This section determines the strain along [001] under uniaxial stress that brings the density of HfO2 (Pca2_1) to 10.843 g/cm³ within 0.020 g/cm³. The calculations use r2SCAN in VASP. Our calculations admit no settings other than -4.5, -3, -1.5 and 0 %.

The search opens with a run at 0 %. It yields 10.614 g/cm³. The value so far is too low. Since stretching a crystal usually lowers its density, the next run moves to -3 %, which gives 10.799 g/cm³. The direction is correct, yet the step falls short. The next run, at -4.5 %, lies further on and yields 10.901 g/cm³. The search ends without a setting inside the tolerance. The results for -4.5 % and -3 %, which are adjacent, bracket the target 10.843 g/cm³. Of these, -3 % comes closest and gives 10.799 g/cm³. Interpolating linearly between them yields about -3.6 % for the target.